At what biaxial strain in the (11-20) plane is the density of Hf2S (P6_3/mmc) equal to 10.85 g/cm³, within 0.01 g/cm³? PBE calculations in CP2K give the answer. The search is limited to -0.75, 0, +0.75 and +1.5 %, as runs at other settings are not possible.

Starting at −0.75 % gives 11.14 g/cm³.

+0.75 % comes next, because stretching a crystal usually lowers its density and the value so far is too high. It gives 10.95 g/cm³.

A straight line through the last two runs reaches the target at about +1.54 %. The nearest available setting is +1.5 %, which gives 10.85 g/cm³.

The result lies within the tolerance, so no further run is needed.